Screening crystals that contain tin by formation energy

Using SevenNet-0 in SevenNet 0.13.0, we calculate the formation energy of 9 crystals that contain tin one at a time until one comes to -1.32 eV/atom, within 0.06 eV/atom. The following table summarises what earlier calculations tell us about the volume per atom of each candidate.

```
candidate          volume per atom (Å³)
WSn2 (P6_222)                     19.99
LaLuSn6 (P4/mmm)                  26.77
SmCuSn (P6_3mc)                   22.78
Ga2Cd3SnO8 (Cm)                   13.29
Sn3Te2Se (P-3m1)                  31.13
TiZn2SnO6 (R3)                    11.32
SrCaRuSnO6 (P4mm)                 13.37
CdSnSe2 (P4/mmm)                  25.61
Ca2Hg3Sn (R-3m)                   27.37
```

For crystals that contain tin, earlier results suggest that the formation energy is mostly higher where the volume per atom is larger. We let this guide the search.

The first candidate is CdSnSe2, and its formation energy comes out as -0.46 eV/atom.

Too high, so we move to a smaller volume per atom and try WSn2 (19.99 Å³). Its result is 0.65 eV/atom.

With WSn2, the result went away from the target, contrary to the rule of thumb. Clearly the volume per atom is not the whole story, but we continue. To bring the result down, we choose Ga2Cd3SnO8, whose volume per atom is smaller at 13.29 Å³. The calculation gives -1.35 eV/atom.

With this result inside the tolerance, the search has found its crystal after three runs.